We have been determining, by calculation with PBE in the unnamed plane-wave code, which strain along [100] under uniaxial stress gives TiVSi2Ge2 (F222) a uniaxial stress of 4.12 GPa to within 0.40 GPa. Only the settings -1.6, -0.8, +0.8 and +1.6 % were available for runs, and no values between them have been computed.

At -0.8 %, the first calculation returned -2.21 GPa. Since more stretching needs more tensile stress, and the value found so far was too low, the search shifted to +0.8 %, where the result was 2.08 GPa. Drawing a straight line through the two most recent results puts the target near +1.56 %. We therefore chose +1.6 %, which is as close as the settings allow, and found 4.03 GPa. That is close enough to the target of 4.12 GPa, and no further runs were needed.